### BiClO (P4/nmm): reaching a set minimum direct gap by adjusting strain along [001] under uniaxial stress

The aim of this search is the strain along [001] under uniaxial stress that brings the minimum direct gap of BiClO (P4/nmm) to 2.83 eV within 0.01 eV. All runs use LDA in GPAW 26.7.0. I can only run calculations at the following settings: -2, -1, 0, +1 and +2 %.

I started at 0 %, which gives 2.91 eV. The value is above the target, and with a single point I cannot tell which way to move. I tried -2 % next and got 2.75 eV. From a straight line through the two most recent points, the target should be near -1.0 %. Running at -1 %, the closest available setting, gives 2.83 eV. With that, the target of 2.83 eV is met within the tolerance, after three runs in total.